Which strain along [111] under uniaxial stress gives Cr4AlCuS8 (F-43m) a volume per atom of 17.82 Å³, to within 0.01 Å³? Runs with PBE in VASP settle the question. For this task, you pick your runs from -1, 0, +1 and +2 % and from nothing else.

The first run, at -1 %, gives 17.58 Å³. The current value is too low. From physics we know that stretching a crystal usually gives it more volume, so +1 % is the sensible next choice. It yields 17.73 Å³. A straight line through the two latest points meets the target at roughly +2.2 %. At +2 %, the nearest setting, the result is 17.82 Å³. This lies within the tolerance, so the search stops.